## Target mean nearest-neighbour distance for In3As2P (Pmm2): a search over share of As replaced by Sb

Using r2SCAN in the unnamed plane-wave code, I look for the share of As replaced by Sb at which In3As2P (Pmm2) reaches a mean nearest-neighbour distance of 2.665 Å, within 0.004 Å. The settings I can compute are limited to 0, 25, 50, 75 and 100 %.

At 0 %, the result is 2.598 Å. My first run used the setting at one end of the range, and its result came out too low. That leaves only settings on one side, so I ran 25 % next, which gives 2.616 Å.

Fitting a straight line to the last two runs, I expect the target near 93 %. The run at 100 %, the nearest option, gives 2.686 Å. A linear estimate from the two latest runs gives about 78 %. The closest setting I can use is 75 %. It gives 2.665 Å. The value is close enough to 2.665 Å, so I end the search after four runs.